Screening of crystals of space group C2/m that contain nitrogen by effective electron mass

Goal: find among 12 crystals of space group C2/m that contain nitrogen one with an effective electron mass of 0.310 mₑ within 0.030 mₑ. Candidates are calculated one after another using PBEsol in VASP. Known band gaps from earlier calculations, listed by candidate:

```
candidate,band gap (eV)
NaN3,3.9
Sc4InN5,0.7
Y2Sc2InN5,0.7
Y3Al4N7,1.1
Mg2ZnC3N6,2.9
Ca2CdC3N6,2.9
Mg2CdC3N6,2.8
Mg3ZnW4N8,0.6
YAl4N5,1.8
Sc3BiN4,0.6
ScAlIn2N4,1.5
Y2Sc3InN6,0.5
```

Among crystals of space group C2/m that contain nitrogen, a larger band gap mostly goes with a larger effective electron mass. This is known from earlier results. The search uses it to pick candidates. Starting candidate: YAl4N5, with 0.484 mₑ. Too high. So the next pick has a smaller band gap. Y3Al4N7, with 1.1 eV, gives 0.346 mₑ. The value is too high, so the search moves to a smaller band gap. Sc4InN5 has 0.7 eV, and its result is 0.404 mₑ. The result for Sc4InN5 moved away from the target, against the rule of thumb. The band gap is not all that counts. The search goes on. Since the value exceeded the target, the next candidate was Y2Sc3InN6, with a smaller band gap of 0.5 eV. Its result was 0.317 mₑ. The target was 0.310 mₑ. This crystal meets it. No further candidates are needed.